The aim is to find, among 14 crystals that contain hafnium, one with a formation energy of −0.58 eV/atom, within 0.10 eV/atom. Candidates are calculated one at a time with LAK in VASP 6.6.1. The mean atomic mass of each candidate is already known and is listed below.

```
candidate,structure,mean atomic mass (u)
ZrHf2MoO8,P-42m,56.0
HfSiO4,I4_1/amd,45.1
BaHf2PbO6,P4/mmm,79.8
Hf2WSiO8,I-4m2,58.1
Zr2HfCN2,P3m1,66.8
HfRu,CsCl type,139.8
ScHf5,P-62m,156.2
HfTa2N3,P-6m2,97.1
Hf3Fe6Sn2C,P-3m1,93.3
HfMoN2,P-6m2,75.6
HfAl3,I4/mmm,64.9
HfTiWSi6,P2,64.3
KLaHfTiO6,F-43m,50.0
KHf2BiO6,I-42m,70.1
```

Guiding the choice here is a trend from earlier results for crystals that contain hafnium, in which a higher mean atomic mass mostly comes with a higher formation energy.

For the first candidate, HfSiO4, the result is −3.55 eV/atom.

HfTa2N3 follows, as its mean atomic mass of 97.1 u is higher and the last result was too low. The result is −1.05 eV/atom.

Since the result is too low, HfRu is chosen for its higher mean atomic mass (139.8 u). It gives −0.95 eV/atom.

Too low. Next comes ScHf5, whose mean atomic mass is higher at 156.2 u, and it gives −0.01 eV/atom.

Across four runs, the search did not find the wanted crystal. Going by the results and the guiding rule, its mean atomic mass ought to be between 139.8 u and 156.2 u. None of the untried candidates is in that range. The closest result came from HfRu, at −0.95 eV/atom.